We want the pressure at which Hf2SnSe6 (Immm) has a density of 7.248 g/cm³. A tolerance of 0.020 g/cm³ is allowed. The runs use PBE in VASP 6.6.1. Runs are possible only at 0, 1, 2 and 4 GPa.

The search begins at 2 GPa, where the value is 7.340 g/cm³. So far the value is too high. Physics helps here: pressure raises the density. The next run therefore uses 0 GPa and gives 7.130 g/cm³. From the last two runs, a linear estimate gives about 1.1 GPa. The closest setting we can use is 1 GPa. This gives 7.237 g/cm³. The result lies within the tolerance, so the search is over.